**The electron affinity of films that contain aluminium and the search for a target value**

An electron affinity of 5.026 eV is wanted, within 0.060 eV. The candidates are 14 films that contain aluminium. Each is calculated in turn, with r2SCAN+rVV10 in the unnamed code. Earlier work provides band gap for each candidate, as listed in the following table.

| candidate | crystal structure | film | band gap (eV) |
|---|---|---|---|
| AlInO3(10-10) | P6_3/mmc | 11.3 Å | 1.9 |
| ScAl2InO6(010) | P2_1/c | 5.1 Å | 2.8 |
| Al4As3P(10-10) | – | 14 Å, P at the surface | 1.9 |
| AlGa3PN3(010) | Cm | 5.0 Å | 1.7 |
| Al4SbAsP2(11-20) | R3m | 6.0 Å | 0.3 |
| AlCu2BS4(100) | I-4 | 10.1 Å | 1.0 |
| AlN(110) | zinc blende | 4.6 Å | 2.0 |
| Al5As3P2(11-20) | R3m | 8.0 Å | 1.6 |
| ScAlN2(010) | Pna2_1 | 3.4 Å | 2.4 |
| Al4SbAs3(10-10) | – | 14 Å, Sb at the surface | 0.9 |
| Al4As3N(10-10) | – | 14 Å, N at the surface | 1.4 |
| AlInCu2O4(10-10) | P-3m1 | 10.8 Å | 0.6 |
| AlGaIn3P5(010) | Cm | 8.1 Å | 1.6 |
| Al2PN(11-20) | P3m1 | 5.2 Å | 1.8 |

For films that contain aluminium, earlier results indicate that a larger band gap mostly goes with a smaller electron affinity. The candidates are chosen with this in mind. First, ScAl2InO6(010) is calculated. The result is 3.554 eV. The value is too low. The next candidate, Al5As3P2(11-20), has a smaller band gap (1.6 eV). For it, 4.227 eV is obtained. The result is too low. A smaller band gap is therefore sought. Al4SbAs3(10-10) is chosen (0.9 eV), and it gives 3.771 eV. The result for Al4SbAs3(10-10) does not follow the rule of thumb. It is further from the target. More than the band gap must matter. The search continues. We are below the target. Next is Al4SbAsP2(11-20), with a smaller band gap of 0.3 eV. Its result is 5.012 eV. This crystal is accordingly the one looked for, and no further crystals are examined.